### Search over pressure for a target volume per atom in ZrHfSi2 (Pmmn)

At which pressure does the volume per atom of ZrHfSi2 (Pmmn) come to 17.19 Å³, within 0.05 Å³? Calculations with PBEsol in VASP are used to answer this. Runs are possible at 0, 1.5, 3 and 6 GPa only, so the answer has to be one of these settings.

The search begins at 6 GPa, with a result of 16.43 Å³. With the value too low, the choice of the next setting follows from the fact that pressure lowers the volume per atom. It is 3 GPa, with a result of 16.79 Å³. A straight line through the last two runs reaches the target at about -0.3 GPa. The nearest available setting is 0 GPa, which gives 17.40 Å³. According to a straight line through the two latest runs, the target should be met near 1.0 GPa. The nearest setting, 1.5 GPa, gives 17.19 Å³. Here the target of 17.19 Å³ is met within the tolerance, after four runs in total.